We look for the biaxial strain in the (001) plane at which Fe2Ni (I4/mmm) has a density of 8.075 g/cm³, within 0.010 g/cm³. All runs use MACE-MPA-0 in MACE 0.3.16. Calculations can be run at -1.6, -0.8, 0, +0.8 and +1.6 % and at no other settings.

The first run, at +1.6 %, gives 8.027 g/cm³. So far the result is too low, and stretching a crystal usually lowers its density. The search therefore moves to 0 %, giving 8.134 g/cm³.

By a straight line through the last two points, the target lies near +0.88 %. At +0.8 %, the closest available, the result is 8.076 g/cm³. With 8.076 g/cm³ at +0.8 %, the target is met after three runs.